### The density of CdCN2 (R-3m) as we varied the share of Cd replaced by Hg

We used VASP 6.6.1 with HSE06 to work out which share of Cd replaced by Hg gave CdCN2 (R-3m) a density of 6.99 g/cm³, allowing 0.10 g/cm³ either way. Only the settings 0, 33.3, 66.7 and 100 % are admissible for the calculations.

The first run, at 33.3 %, gave 5.52 g/cm³.

That was too low, and from one run we could not tell which way to move, so we ran a second one at 66.7 %. It gave 6.29 g/cm³.

Joining the last two results with a straight line pointed to about 97 % for the target. The run at 100 %, the nearest available setting, gave 7.03 g/cm³.

So we had hit the target within the tolerance and stopped.